**Matching a required band gap within a set of crystals that contain oxygen**

Among 12 crystals that contain oxygen, I look for a band gap of 4.932 eV within 0.200 eV. Each candidate is calculated in turn with PBEsol+D3(BJ) in GPAW. The structures used here had been relaxed beforehand with PBE, a different method. For guidance, the table below gives the known mean atomic mass of each candidate.

| candidate | mean atomic mass (u) |
|---|---|
| Al2O3 (R-3c) | 20.39 |
| RbClO3 (R3m) | 33.78 |
| La2CuSnO6 (R-3) | 55.61 |
| Cs6I4O (R-3c) | 120.10 |
| Rb2SnO2 (P2_12_12_1) | 64.33 |
| Mg2PbO4 (spinel) | 45.69 |
| ZnCuPb2O6 (R3) | 63.93 |
| AlInAg2O4 (C2/m) | 52.69 |
| Ba2MgB6O12 (R-3) | 26.47 |
| MgZnGe2O6 (R3) | 33.09 |
| GeO2 (rutile) | 34.88 |
| CuO (P4_2/mmc) | 39.77 |

For crystals that contain oxygen, earlier results indicate that the band gap is mostly smaller where the mean atomic mass is higher. This guides my choice.

For the first candidate, Al2O3, the calculation gives 5.772 eV. The result exceeds the target. I therefore choose MgZnGe2O6, whose mean atomic mass is higher at 33.09 u, and obtain 2.659 eV. Drawing a straight line through the two most recent results, I place the target at a mean atomic mass of about 23.82 u. Among those left, Ba2MgB6O12 (26.47 u) lies nearest and gives 5.067 eV. This crystal matches the target of 4.932 eV within the tolerance, so it is the one I was looking for. The search took three runs.